### NiPt3Si4 (Pm): finding the biaxial strain in the (001) plane that gives the wanted volume per atom

To find the biaxial strain in the (001) plane at which the volume per atom of NiPt3Si4 (Pm) comes to 14.415 Å³ (within 0.010 Å³), I ran MACE-MPA-0 calculations in MACE. Runs were only possible at -1.5, -1, -0.5 and 0 %, so the answer is limited to those points.

At −1.5 %, the first calculation comes out at 14.285 Å³.

Here the physics helps: stretching a crystal usually gives it more volume. With the current value too low, the search moves to −0.5 %, giving 14.420 Å³. With that, the target is met within tolerance and no further runs are needed.